The aim is to find the biaxial strain in the (0001) plane at which the in-plane stress of GaInSbP (P3m1) reaches −1.4 GPa, within 0.1 GPa. Calculations with PET-OMAD-S in UPET 0.3.1 are used to answer this. Runs can be performed at -1.6, -0.8, +0.8 and +1.6 %, and at no settings in between.

At +1.6 %, the first calculation gives a value of 1.4 GPa.
At this point the result is too high. It is known that more stretching needs more tensile stress. This points the search toward −0.8 %, where the value is −0.7 GPa.
From the last two runs, a linear estimate puts the target at about −1.60 %. The closest setting available is −1.6 %, and there the result is −1.4 GPa.
That value is close enough to the target of −1.4 GPa, and no further runs are needed.